The aim is to find the biaxial strain in the (0001) plane at which SrPtTeO6 (P312) has a band gap of 3.21 eV, to within 0.02 eV. Calculations use r2SCAN+D3(BJ) in the unnamed code. Only the settings -4.5, -3, -1.5 and 0 % can be used.

A first calculation at 0 % yields 2.74 eV. The first run used a setting at one end of the range. Its result was too low. Only settings on one side remain, so the next run uses -3 %. It gives 3.07 eV. A linear estimate from the last two runs puts the target near -4.3 %. We run at -4.5 %, the closest setting, and get 3.22 eV. This lies within the tolerance. The search stops here, after three runs.